**A crystal with a chosen volume per atom among crystals of three elements**

Task: among 14 crystals of three elements, find one with a volume per atom of 18.598 Å³, within 0.600 Å³. Method: PBE. Program: SIESTA 5.4.2. One candidate per run. Each candidate's mean atomic mass is already available:

```
candidate                  mean atomic mass (u)
Zr2TeN (Pmm2)                              81.0
Zn4Ni3Ag (Cmmm)                            68.2
Mn3CdTe4 (P-3m1)                           98.5
Cu2PdH2 (I4/mmm)                           47.1
Ti2CoPt (P4/mmm)                           87.4
CsMnF3 (cubic perovskite)                  49.0
AlIn2N3 (Imm2)                             49.8
ZrTiGe2 (Pmma)                             71.1
AlCuAg (R3m)                               66.1
ZrNbMo2 (Heusler)                          94.0
TaNbN (Cm)                                 96.0
La4Bi3Sb (Pm-3m)                          163.0
ZrSiC2 (P6_3mc)                            35.8
MnPtO4 (Cmmm)                              52.3
```

The choice uses a trend seen before in crystals of three elements. Crystals of this kind with a higher mean atomic mass mostly have a larger volume per atom.

1. Start with AlCuAg. The run gives 15.332 Å³.
2. The last result is too low, so the search moves to a higher mean atomic mass. Zr2TeN (81.0 u) gives 18.704 Å³.

This crystal is the one sought. The search ends.